### Hunting for a particular bulk modulus among crystals of two elements

Among 12 crystals of two elements, is there one whose bulk modulus comes to 232 GPa, within 8 GPa? The bulk modulus of each candidate is worked out in turn, using PBE in the unnamed plane-wave code.

For each candidate, the volume per atom has already been calculated. Those values are as follows.

| candidate | volume per atom (Å³) |
|---|---|
| CoSi2 (fluorite) | 12.8 |
| Ga2O3 (corundum) | 10.1 |
| CaC6 (R-3m) | 10.5 |
| NaBr (rock salt) | 27.5 |
| MgH2 (rutile) | 10.2 |
| ZrSi2 (Cmcm) | 16.8 |
| CrO2 (P4_2/mnm) | 9.6 |
| NiSi2 (fluorite) | 13.5 |
| NiGe (Pnma) | 13.7 |
| MoP (P-6m2) | 14.5 |
| K2S (antifluorite) | 34.6 |
| AlSb (zinc blende) | 30.2 |

Among crystals of two elements, a larger volume per atom has usually gone together with a lower bulk modulus. That pattern steers the search. For CoSi2, the first crystal calculated, the bulk modulus is 179 GPa. Too low, so we turn to a smaller volume per atom, choosing Ga2O3 (10.1 Å³), which gives 199 GPa. Since the value is below the target, a crystal with a smaller volume per atom comes next. CrO2, whose volume per atom is 9.6 Å³, yields 231 GPa. This crystal is the one the search set out to find.